There are 12 candidates, all point defects in crystals that contain selenium. The goal is a maximum gap near the Fermi level of 0.62 eV, with a tolerance of 0.07 eV. Calculations use r2SCAN in VASP, one crystal at a time.

The change in volume per atom of every candidate is known from earlier calculations. It is listed below.

| candidate | crystal structure | defect | change in volume (%) |
|---|---|---|---|
| LaCuSeO | P4/nmm | 25% Sr | 3.04 |
| Sn4Se5S3 | Cm | N-doped, cell of 24 atoms | -2.91 |
| MgZnSe2 | R-3m | Ga-doped, cell of 28 atoms | 0.72 |
| Cd6Te2Se3S | P3m1 | 5.56% Ga | -0.24 |
| Zn4Se3S | Cm | 8.33% As | -0.15 |
| Zn4Cd4Te5Se3 | Pm | 12.5% Ga | -0.24 |
| ZnCd3Se4 | P-43m | V-doped, cell of 32 atoms | 0.79 |
| ZnCdSe2 | P3m1 | As-doped, cell of 36 atoms | -0.17 |
| Zn3TeSeS | Imm2 | Ga-doped, cell of 30 atoms | 1.18 |
| Mg2Zn2Se3S | P3m1 | 25% Al | 1.51 |
| Mg3SeS2 | P3m1 | Br-doped, cell of 24 atoms | 2.64 |
| Cd3SeS2 | P3m1 | As-doped, cell of 36 atoms | -0.21 |

For point defects in crystals that contain selenium, change in volume per atom and maximum gap near the Fermi level tend to rise together. Earlier results show a larger change in volume per atom mostly paired with a larger maximum gap near the Fermi level. This steers the choice.

The search starts with Ga-doped Zn3TeSeS. The result is 0.88 eV. The result is too high. Next is Ga-doped MgZnSe2, with a smaller change in volume per atom (0.72 %). It gives 0.54 eV. A straight line through the last two results points to a change in volume per atom of roughly 0.83 %. Among those left, V-doped ZnCd3Se4 is nearest with 0.79 %. Its result is 0.63 eV. The result matches 0.62 eV. This crystal is the answer.